Among 8 crystals with the antifluorite structure, one with a Fermi velocity of 10.556 ×10⁵ m/s (tolerance 0.200 ×10⁵ m/s) is sought. Candidates are calculated one by one using SCAN in GPAW.

For each candidate, the volume per atom from earlier calculations is as follows.

```
candidate  volume per atom (Å³)
Al2Pt                      16.8
Ga2Au                      18.1
Cd2Pt                      21.1
Al2Co                      14.6
In2Au                      22.7
Al2Au                      17.8
Al2Ru                      16.2
In2Pt                      21.2
```

For crystals with the antifluorite structure, earlier results link a larger volume per atom to a mostly higher Fermi velocity. The next candidate is chosen on that basis.

Starting with In2Pt, the calculated Fermi velocity is 11.930 ×10⁵ m/s. The result is too high. Ga2Au, with a smaller volume per atom (18.1 Å³), follows and gives 11.501 ×10⁵ m/s. Too high. Moving to a smaller volume per atom, Al2Pt (16.8 Å³) is calculated and yields 10.461 ×10⁵ m/s. This is the crystal that was looked for, and the search ends.